The aim is to find the strain along [1-100] under uniaxial stress that brings the density of MoS2 (P6_3/mmc) to 5.104 g/cm³, within 0.005 g/cm³. This is done by a sequence of calculations with PBE+D3(BJ) in VASP. The settings open to calculation are restricted to -1.6, -0.8, 0, +0.8 and +1.6 %.

The search is begun at 0 %, where 5.132 g/cm³ is obtained. Because the current result is too high and stretching a crystal usually lowers its density, the search proceeds to +1.6 %. The value found there is 5.080 g/cm³. If the last two runs are joined by a straight line, the target is reached at about +0.86 %. The nearest setting that can be used is +0.8 %, where the value is 5.106 g/cm³. With this result the target of 5.104 g/cm³ is reached within the tolerance, and the search is ended.